## Setting the share of Sc replaced by Pb to obtain a target mean nearest-neighbour distance for ScS (rock salt)

The task is to find the share of Sc replaced by Pb at which ScS (rock salt) has a mean nearest-neighbour distance of 2.56 Å, to within 0.02 Å, using calculations with PBEsol in Quantum ESPRESSO. Only 0, 25, 50, 75 and 100 % are available as settings for the runs, and any answer must be chosen from among them.

At 100 %, where we start, the calculation gives 2.95 Å. Since the first run already sat at an end of the range and came out too high, the search can only move the other way. 75 % gives 2.87 Å. The last step went in the right direction but not far enough, so we go on to 50 %, which gives 2.78 Å. The result improved but did not reach the target, so we continue to 0 %, where the calculation gives 2.57 Å. The result is within the accepted tolerance, so we can stop.

The following table gathers the runs just described, keeping the order in which they were done.

| share replaced (%) | mean nearest-neighbour distance (Å) |
|---|---|
| 100 | 2.95 |
| 75 | 2.87 |
| 50 | 2.78 |
| 0 | 2.57 |